# Search among crystals of space group P-62m that contain rhenium for a set lattice parameter c

There are 8 crystals of space group P-62m that contain rhenium. We need one with a lattice parameter c of 3.3636 Å within 0.0200 Å. Each candidate is run separately with PBEsol in VASP 6.6.1.

The search starts from the known mean atomic mass of each crystal, listed here.

```
candidate,mean atomic mass (u)
Hf6Ga2Re,155.2
NbReSi,102.4
Re3As2S3,100.6
Re3Bi2S3,134.1
Re3P2S3,89.6
HfReSi,130.9
Re3Sb2S3,112.3
Re3S3N2,85.4
```

Earlier results for crystals of space group P-62m that contain rhenium show that a higher mean atomic mass mostly goes with a larger lattice parameter c. This guides the choice.

Start: Re3Sb2S3, with a lattice parameter c of 3.2460 Å. Below target. Next candidate: HfReSi, whose mean atomic mass is higher at 130.9 u. Result: 3.3646 Å. This is the crystal that was looked for. The search ends after two runs.